## Which of the crystals that contain rubidium has the required minimum direct gap

Which of 13 crystals that contain rubidium has a minimum direct gap of 7.0 eV, within 0.2 eV? To answer this, we calculate the minimum direct gap of one candidate after another with PBE0@PBE in GPAW 26.7.0. It should be mentioned that the crystal structures had been relaxed with r2SCAN before these values were calculated. For all candidates, the mean atomic mass is known in advance. The values are as follows.

```
candidate          structure  mean atomic mass (u)
Rb2SnCl6               Fm-3m                 55.82
Rb2InAgCl6             Fm-3m                 60.63
Rb2SnBr6               Fm-3m                 85.45
RbAsF6                   R-3                 34.30
RbAgO                 I4/mmm                 69.78
Rb2Y2S3O                  Pm                 57.62
Rb2Te           antifluorite                 99.51
RbTaN2                  R-3m                 73.61
RbCaF3      cubic perovskite                 36.51
RbK2Cl3                 Immm                 45.00
Rb2CdSe2O6              R-3m                 48.84
CsRbGe2Br6                Pm                 84.31
Rb2CO3              P6_3/mcm                 38.49
```

Earlier results for crystals that contain rubidium show that those with a higher mean atomic mass mostly have a smaller minimum direct gap. This guides the choice of the next candidate.

We begin with CsRbGe2Br6, for which the calculation gives 4.9 eV. This is too low, so a crystal with a lower mean atomic mass is taken next: Rb2InAgCl6, with a mean atomic mass of 60.63 u. It gives 3.1 eV. For Rb2InAgCl6, the value moved away from the target rather than toward it. The mean atomic mass is therefore not the only factor, and the search goes on. As the result is too low, we proceed to RbAsF6, whose mean atomic mass of 34.30 u is lower. The calculation gives 9.0 eV. A straight line through the last two results puts the target at a mean atomic mass of about 43.23 u. Of the remaining candidates, RbK2Cl3 comes nearest (45.00 u), and it gives 7.1 eV. This crystal is therefore the one sought, and the search ends here.